Adjustment of the biaxial strain in the (0001) plane to reach a chosen band gap for AlGaIn2O6 (R3)

At what biaxial strain in the (0001) plane does the band gap of AlGaIn2O6 (R3) reach 2.75 eV, to within 0.02 eV? This is answered with a series of r2SCAN+D4 calculations in VASP 6.6.1. All structures were first relaxed with PBEsol and then used unchanged in the calculations. The workflow supports runs at the following settings only: 0, +1, +2 and +3 %.

Starting at 0 % gives a value of 2.88 eV. The first run used a setting at the end of the available range, and its result was too high. Only settings on one side therefore remain, and the next to try is +1 %, which gives 2.76 eV. This meets the target of 2.75 eV within the tolerance, which concludes the search.